## Which strain along [0001] under uniaxial stress gives Zr3Mn8Si (P3m1) the maximum atomic spin moment we want?

Calculations with PBEsol, run in Quantum ESPRESSO, are used here to find the strain along [0001] under uniaxial stress that brings the maximum atomic spin moment of Zr3Mn8Si (P3m1) to 0.76 μB within 0.03 μB. Here the choice is restricted: a run can be set up at -2.4, -1.2, 0 and +1.2 %, but nowhere else.

At -2.4 %, the starting point, the result is 0.23 μB. A shortfall at the very edge of the range tells us where not to look. The search therefore continues on the one remaining side with 0 %, which returns 0.68 μB. Closer, but not close enough. Pushing on to +1.2 % gives 0.76 μB. Close enough: the search is complete.